# Finding the share of Se replaced by S that gives Tl3AsSe3 (R3m) a target density

The question here is at which share of Se replaced by S the density of Tl3AsSe3 (R3m) reaches 6.922 g/cm³, within 0.030 g/cm³. We answer it with r2SCAN calculations in VASP. Runs can be done at 0, 33.3, 66.7 and 100 %, but not at any setting in between or beyond.

We start at 0 % and get 7.284 g/cm³.
Starting at one end of the range gave a value above what we want. From here the search can only go one way, so we try 33.3 %. The result is 7.089 g/cm³.
A linear estimate from the last two runs points to about 62 %. We use 66.7 %, the nearest setting we can run, and obtain 6.904 g/cm³.
That meets the target of 6.922 g/cm³. The search is complete after three runs.